This search determines the pressure that gives GeO2 (rutile) a c-axis lattice thermal conductivity at 300 K of 63 W/(m K) within 1 W/(m K). Each run is a PBEsol calculation in VASP 6.6.1. Only the following settings can be computed: 0, 3, 6 and 9 GPa.

The search begins at 0 GPa, which gives 55 W/(m K).

Starting from an extreme setting gave a value that is too low. That leaves settings on one side only, and the next run, with 3 GPa, gives 59 W/(m K).

A linear estimate based on the last two runs gives roughly 6.0 GPa. The next run uses 6 GPa, nearest to that, and yields 63 W/(m K).

This meets the target within the tolerance. The search ends after three runs.